# Finding the biaxial strain in the (001) plane that gives Pt3W (I4/mmm) the wanted Fermi velocity

At which biaxial strain in the (001) plane does the Fermi velocity of Pt3W (I4/mmm) reach 4.26 ×10⁵ m/s, within 0.05 ×10⁵ m/s? I ran PBE calculations in VASP 6.6.1 to find out. Calculations were possible at -2.25, -1.5, -0.75 and 0 %, and at no other settings.

Starting point -1.5 %, result 4.65 ×10⁵ m/s.

That's too high, and one run doesn't show which way to go, so the next is at 0 %. It gives 4.11 ×10⁵ m/s.

A linear estimate gives about -0.42 %. The closest available setting is -0.75 %, with 4.36 ×10⁵ m/s.

Neither -0.75 % nor 0 % gets within the tolerance, although the target of 4.26 ×10⁵ m/s lies between their results and the two settings are neighbours. Closest result: 4.36 ×10⁵ m/s, from -0.75 %. By linear interpolation the target corresponds to about -0.45 %.